This section seeks the isotropic strain for which Hf (hcp) attains a pressure of 7.6 GPa, allowing a deviation of 1.0 GPa. The pressure is calculated with PBEsol using the unnamed plane-wave code. Runs were possible at -1.98, -1.29, +0.74, +1.18, +3.46, +4.62, +5.08 and +5.25 % only, and the discussion below is confined to these settings.

A first run is made at +5.08 %, yielding −13.1 GPa. At +1.18 %, the calculation gives −3.8 GPa. This setting was selected because the preceding value was too low and because compressing the lattice raises the pressure. Linear estimation from the two latest runs suggests a setting of about −3.60 %. The nearest available choice, −1.98 %, is calculated next and yields 7.5 GPa. As this value is within the tolerance of the target, the search is concluded, having required three runs in total.